The aim is to find the biaxial strain in its plane at which the ionisation energy of ZrTiSnSe6 (single layer) equals 6.13 eV, within a tolerance of 0.02 eV. The calculations use r2SCAN in GPAW. The set of settings at which calculations were possible is limited to -1.2, 0, +1.2 and +2.4 %.

The search begins at 0 %, where the value obtained is 6.02 eV.

Being too low, the first value calls for a second run, since the appropriate direction cannot be inferred from one result. At +2.4 %, the value is 6.23 eV.

A straight line through the preceding two runs meets the target at approximately +1.3 %. Since +1.2 % is the nearest setting available, the calculation is made there, giving 6.13 eV.

This lies within the tolerance around the target of 6.13 eV, and the search ends after three runs.